A crystal with a chosen Debye temperature among crystals of two elements

The task is to find which of 14 crystals of two elements has a Debye temperature of 318.20 K, within 20.00 K. The Debye temperature is calculated for one candidate at a time, with PBEsol in VASP. The volume per atom of every candidate is known from earlier calculations. It is listed below.

| candidate | structure | volume per atom (Å³) |
|---|---|---|
| ZrCd2 | cubic Laves | 20.55 |
| HfC | rock salt | 12.21 |
| ZrIn3 | Cu3Au type | 21.83 |
| KH | rock salt | 22.00 |
| Cr3Si | Pm-3n | 11.12 |
| Co3Ag | Cu3Au type | 11.98 |
| NbZn | P4/mmm | 15.51 |
| NbAg | Cmmm | 16.91 |
| TiFe | CsCl type | 12.35 |
| Al3Pd2 | P-3m1 | 15.78 |
| ReO3 | ReO3 type | 13.37 |
| NiSn | P6/mmm | 16.82 |
| Co3Rh | Cu3Au type | 11.33 |
| Cd3Pd2 | P-3m1 | 19.24 |

Earlier results for crystals of two elements show a trend. Those with a larger volume per atom mostly have a lower Debye temperature. This guides the choice. The rule applies only to crystals of two elements.

A first calculation for NbZn gives 384.84 K.

This lies above the target. The search moves to a larger volume per atom. The candidate is NbAg (16.91 Å³), and it gives 281.46 K.

The last two results define a straight line. It reaches the target at a volume per atom of roughly 16.41 Å³. NiSn, at 16.82 Å³, is the nearest remaining crystal. It yields 323.92 K.

It matches the target of 318.20 K. The search stops after three runs.